# La2O3 (P-3m1): matching a target band gap by varying the strain along [11-20] under uniaxial stress

The task was to set the strain along [11-20] under uniaxial stress so that La2O3 (P-3m1) had a band gap of 4.281 eV, within 0.005 eV. Calculations with r2SCAN in Quantum ESPRESSO answered it. The crystal structures had been relaxed with PBEsol before these calculations. We could run the calculations at 0, +1, +2 and +3 % and at no other settings.

We started at +3 %. The result was 4.179 eV. The first run had used the setting at one end of the range. Its result was too low. Only settings on one side were left. The next was +2 %. It gave 4.215 eV. A linear estimate put the target at about +0.2 %. The next run used 0 %, the nearest setting. Result: 4.283 eV. That fell within the tolerance. No further run was needed.